**The strain normal to the plane of Mg2In3Ag3 (P-6m2) as a function of biaxial strain in the (0001) plane: locating a target value**

At what biaxial strain in the (0001) plane does the strain normal to the plane of Mg2In3Ag3 (P-6m2) reach -0.90 %, to within 0.20 %? We answer this with PBE calculations in GPAW. Since calculations could be done at -2.4, -1.2, +1.2 and +2.4 % only, the question must be answered among these values.

A first calculation at -1.2 % yields 1.23 %.

The value so far is too high. Since a crystal that is stretched in a plane usually gets thinner across it, the next setting to try is +1.2 %, which gives -1.00 %. The result is therefore acceptable and no further runs are needed.